## Finding the strain along [0001] under uniaxial stress at which ZnTe (P6_422) reaches a given volume per atom

In this exercise we look for the strain along [0001] under uniaxial stress at which ZnTe (P6_422) has a volume per atom of 27.726 Å³, within 0.010 Å³. The calculations are done with LAK in VASP. Runs are available only at 0, +0.75, +1.5 and +2.25 %, and no intermediate settings may be used.

Starting at 0 %, we find 27.545 Å³.
At this stage the value is too low. It is known that stretching a crystal usually gives it more volume, and so the setting +0.75 % should bring the value closer to the target. The run gives 27.642 Å³.
A linear estimate from the last two points puts the target at roughly +1.40 %, so the next run is at +1.5 %, the nearest setting we can use. It yields 27.733 Å³.
The result lies within the tolerance, and the search for 27.726 Å³ is complete after three runs.